Here I try to find, out of 14 crystals that contain gallium, one whose estimated Vickers hardness is 2.20 GPa within 0.10 GPa. Each candidate is calculated separately with SevenNet-l3i5 in SevenNet.

The table gives the formation energy of each candidate, taken from earlier calculations.

| candidate | structure | formation energy (eV/atom) |
|---|---|---|
| AlGa2InSb3As | Cm | -0.17 |
| Al5GaSb5As | Pm | -0.20 |
| GaInSb2 | P-4m2 | -0.12 |
| Al5GaSb3As3 | Pm | -0.29 |
| Ga4InSb5 | Cm | -0.13 |
| Ga4In2Sb4AsP | Pm | -0.18 |
| AlGa4As4N | I-4m2 | -0.24 |
| Ga4P3N | P-43m | -0.24 |
| Al2Ga4P3N3 | P3m1 | -0.35 |
| Ga2InAsP2 | Cm | -0.34 |
| Al2GaBAs4 | Cm | -0.22 |
| Al2Ga3InN6 | Pm | -0.67 |
| Ga4In4SbAs6P | Pm | -0.24 |
| Ga5SbAs3P | R3m | -0.30 |

In earlier results for crystals that contain gallium, the estimated Vickers hardness mostly falls as the formation energy rises, so a higher formation energy points to a lower estimated Vickers hardness. I picked candidates on that basis.

The first candidate is Al5GaSb5As, with an estimated Vickers hardness of 2.71 GPa. The result is too high. I move to a higher formation energy and try AlGa2InSb3As (-0.17 eV/atom), which gives 2.73 GPa. Contrary to the rule of thumb, AlGa2InSb3As took the value further from the target. The formation energy clearly does not decide everything, and I go on. Since the value is above the target, I choose Ga4InSb5, whose formation energy is higher at -0.13 eV/atom. Its result is 2.46 GPa. Too high, so next comes GaInSb2 with a higher formation energy of -0.12 eV/atom, giving 2.24 GPa. This crystal meets the target of 2.20 GPa, which ends the search.